Here we search among 11 crystals of four elements for an effective hole mass of 0.465 mₑ. A result within 0.080 mₑ counts as a match. We calculate the candidates one after another with LDA in SIESTA.

Before we begin, it helps to look at the band gap of each candidate. The values come from earlier calculations and are shown below.

| candidate | structure | band gap (eV) |
|---|---|---|
| YSc2GaN4 | C2/m | 0.405 |
| Sc2TaNbO8 | Immm | 2.140 |
| Al3InSbAs3 | Cm | 0.719 |
| AlAgSeS | Cc | 1.611 |
| BeAlGaO4 | P2_1/m | 3.626 |
| MgZnSi2O6 | R3 | 4.964 |
| KMgBO3 | P6_3/mmc | 4.226 |
| AlB2Sb2As | P3m1 | 0.760 |
| TiSnPb2O6 | I4mm | 2.480 |
| Ga4In2As3P3 | Cm | 0.507 |
| Li5AlTeN2 | P4/mmm | 0.514 |

When we choose among the candidates, a pattern from earlier results helps. In crystals of four elements, those with a larger band gap mostly also have a larger effective hole mass.

First we take Ga4In2As3P3, for which the effective hole mass is 0.104 mₑ. Since the value is too low, a crystal with a larger band gap is chosen next. This is AlB2Sb2As, with 0.760 eV, and it gives 0.241 mₑ. Too low, so next comes AlAgSeS with a larger band gap of 1.611 eV, giving 0.444 mₑ. Because this result is within the tolerance, this crystal is the one we were looking for.